Here the goal is a shear modulus of 8.9 GPa, to within 2.0 GPa, and the candidates are 13 crystals that contain indium. Using MACE-MPA-0 in MACE 0.3.16, we calculate them one at a time.

We can start from earlier results, which give the following values of formation energy for the candidates.

| candidate | structure | formation energy (eV/atom) |
|---|---|---|
| Ga4In2Au3 | P-3m1 | -0.23 |
| InAu6Sn | P-6m2 | -0.09 |
| GaInBi2Se6 | P-6m2 | -0.37 |
| AlInHgO4 | R3m | -1.77 |
| In2CuSbSe2 | I-4m2 | -0.31 |
| InCuSeS | Pmm2 | -0.47 |
| Al4In3As3P4 | R3m | -0.38 |
| GaIn2As2P | P3m1 | -0.26 |
| ScInO3 | P-3m1 | -2.56 |
| ScAlGa3InN6 | Cm | -0.70 |
| Al2Ga3InSb6 | P31m | -0.16 |
| AlGa2In9As12 | Cm | -0.26 |
| YScIn2O6 | R3 | -2.68 |

Past results for crystals that contain indium point the way, since a higher formation energy in these crystals has mostly come with a lower shear modulus. GaIn2As2P goes first, and its shear modulus comes out at 24.9 GPa. The result is above the target, so we turn to a crystal with a higher formation energy, namely InAu6Sn (-0.09 eV/atom), which gives 9.4 GPa. This crystal fits the target of 8.9 GPa, and the search ends here.